Target: a volume per atom of 11.168 Å³, within 0.400 Å³, among 13 crystals of four elements. Each candidate is calculated in turn with MACE-MPA-0 in MACE 0.3.16.

Each candidate's mean atomic mass is available beforehand, as listed here.

\begin{tabular}{lr}
\hline
candidate & mean atomic mass (u) \\
\hline
LaLuAl2O6 (P4/mmm) & 46.38 \\
TaSi2BiO8 (I-4m2) & 47.84 \\
Zr2TlSbO6 (Amm2) & 60.46 \\
Co4CuPdPt2 (P2/m) & 99.48 \\
MgGePN (P3m1) & 35.48 \\
CaAlCuSb2 (P3m1) & 74.83 \\
Al2NiAgRu (I4mm) & 64.32 \\
Lu2Y2S3O3 (C2) & 67.19 \\
NaLaNb2O6 (P4/mmm) & 44.37 \\
BaTiAl2O6 (I-42m) & 33.52 \\
CaZrCu2Sn2 (R3m) & 82.64 \\
Zr2AuAsO6 (P4/mmm) & 55.03 \\
Li4InAg2Bi (R3m) & 70.91 \\
\hline
\end{tabular}

As earlier results for crystals of four elements show, a higher mean atomic mass usually means a larger volume per atom. Candidates are chosen with this in mind.

The first candidate is Lu2Y2S3O3, and its volume per atom comes out as 20.128 Å³. Next, BaTiAl2O6, picked for its lower mean atomic mass of 33.52 u because the last value was too high. It returns 11.102 Å³. Target of 11.168 Å³ met. This crystal is the one the search was after.